This search looks for the biaxial strain in the (0001) plane that gives Al10NiMo (P312) a volume per atom of 14.653 Å³, allowing 0.010 Å³. All runs are done in SIESTA with AM05. The settings at which a run can be performed are -1.5, -1, -0.5 and 0 %, and no intermediate values are available.

The first run, at -1.5 %, gives 14.564 Å³. -0.5 % is chosen next because the value so far is too low and stretching a crystal usually gives it more volume. It gives 14.738 Å³. A straight line through the two latest results gives about -0.99 %. The nearest setting that can be used is -1 %. It gives 14.652 Å³. This meets the target of 14.653 Å³ within the tolerance, and the search is complete after three runs.